For Al5SbAs4 (I-4m2), the biaxial strain in the (001) plane is adjusted until the calculated in-plane stress lies within 0.1 GPa of -1.1 GPa. All runs use PBE+D3(BJ) in CP2K 2026.2. Only the settings -1, -0.5, +0.5 and +1 % can be computed.

A first calculation at -0.5 % returns -0.5 GPa.

It is known that more stretching needs more tensile stress. With the present value too high, the next run uses -1 % and gives -1.1 GPa. The tolerance is met, and no further runs are needed. The search took two runs.